At what thickness of a film with (100) faces does the minimum direct gap of GeO2 (rutile) reach 2.17 eV, to within 0.03 eV? We answer this with calculations using LDA in GPAW. The runs are restricted to 4.4, 6.6, 8.8 and 11 Å, and no other settings can be used.

We start at 4.4 Å, which gives 2.80 eV. At the extreme setting the value is too high. With no setting further out to try, the search has to continue on the opposite side, and 8.8 Å is the next candidate. Its result is 2.29 eV.

The last step went in the right direction but not far enough, so the next run is at 11 Å. It gives 2.16 eV. The target of 2.17 eV is met within the tolerance, and the search ends here.